Here we search 12 crystals of space group I4/mmm for one whose isotopically pure lattice thermal conductivity at 300 K comes to 10.6 W/(m K) within 1.0 W/(m K). Calculations with PBEsol in VASP are run for one candidate at a time. For each candidate we already know the mean atomic mass, as the following table shows.

| candidate | mean atomic mass (u) |
|---|---|
| Mg2CdO3 | 34.84 |
| Li2GeN2 | 22.90 |
| Al2GaN3 | 27.62 |
| Mg4ZnO5 | 24.26 |
| Rb2HgO2 | 80.70 |
| K2HgO2 | 62.16 |
| Hf2N2O | 80.20 |
| Cs2HgO2 | 99.68 |
| Na6SeS2 | 31.23 |
| MgPb2TeSe2 | 120.71 |
| Mg6ZnO7 | 23.09 |
| MgZn2O3 | 33.84 |

Among crystals of space group I4/mmm, earlier results show that the isotopically pure lattice thermal conductivity at 300 K is mostly lower when the mean atomic mass is higher. This guided which candidate we tried.

1. First we calculate Rb2HgO2, which gives 1.8 W/(m K).
2. The result is below the target. Following the rule of thumb, we turn to a lower mean atomic mass and try K2HgO2 (62.16 u), which gives 2.8 W/(m K).
3. That is too low. The next candidate should have a lower mean atomic mass, so we choose Mg2CdO3, with 34.84 u, and obtain 5.9 W/(m K).
4. This is too low, so we next take a crystal with a lower mean atomic mass: Li2GeN2, whose mean atomic mass is 22.90 u. It gives 10.3 W/(m K).

This is the crystal we were looking for, so the search ends here after four runs.